Which of the crystals of space group Imma reaches the wanted formation energy?

This page follows a search among 15 crystals of space group Imma for a formation energy of -2.391 eV/atom, within 0.090 eV/atom. Each candidate gets its own PBEsol calculation in GPAW.

Below, each candidate comes with its known mean atomic mass.

```
candidate,mean atomic mass (u)
YScIn2N4,52.44
SrZrO3,45.37
FeNi2Pt,92.08
La2AsN,91.69
Na2CrNiF7,26.33
CeFeRu,99.01
ZrVW,108.67
CaZn2,56.95
TiSnS4,49.14
Pb2TeSe,155.24
ZnCoSiO4,30.91
CeCoRu,100.04
SrPdPt,129.71
RuW,142.45
YAlIr,102.70
```

Among crystals of space group Imma, a higher mean atomic mass mostly goes with a higher formation energy, according to earlier results. This guides which candidate we try. We begin with TiSnS4 and obtain a formation energy of -0.835 eV/atom. Since the value is too high, we try Na2CrNiF7, which has a lower mean atomic mass (26.33 u). It gives -2.427 eV/atom. So this crystal is the one we look for, found after two runs.